We search 9 crystals that contain bismuth for one with a formation energy of -2.109 eV/atom, within 0.080 eV/atom, and calculate each candidate in turn with PBEsol in the unnamed plane-wave code.

The table lists the mean atomic mass of each candidate, which is already known.

```
candidate       structure  mean atomic mass (u)
Pt2Bi3Sb              R-3                 189.8
Ba2TaBiO6            Pmm2                  76.1
InAg3Bi2O6           C2/m                  79.4
AgBiPCl            Pmn2_1                  95.8
In4BiSb3             I4mm                 129.2
TiAlBi2O6          P4/mmm                  58.9
VPb2BiO6           P4/mmm                  77.0
AlGa2Cd3Bi3Te3         Cm                 126.1
GaInBiSb              R3m                 128.8
```

For crystals that contain bismuth, earlier results link a higher mean atomic mass to a higher formation energy in most cases, and we pick candidates accordingly.

We begin with InAg3Bi2O6 and obtain a formation energy of -0.852 eV/atom. This is too high, so we move to a crystal with a lower mean atomic mass: TiAlBi2O6, with 58.9 u. It gives -2.069 eV/atom. This crystal meets the target of -2.109 eV/atom, so the search ends after two runs.